We look for the share of Ga replaced by Gd at which Ga2O3 (R-3c) has a net spin moment per atom of 2.051 μB. A deviation of up to 0.100 μB is accepted. Each run is an r2SCAN calculation with the unnamed plane-wave code. Only the settings 25, 50, 75 and 100 % are available for runs.

We start at 100 %. The result is 2.800 μB.

The opening run used one end of the settings. Its value is above what we want. Only the settings on one side can help now. With 75 %, the result is 2.100 μB. The result falls within the tolerance. The search is done, with two runs in total.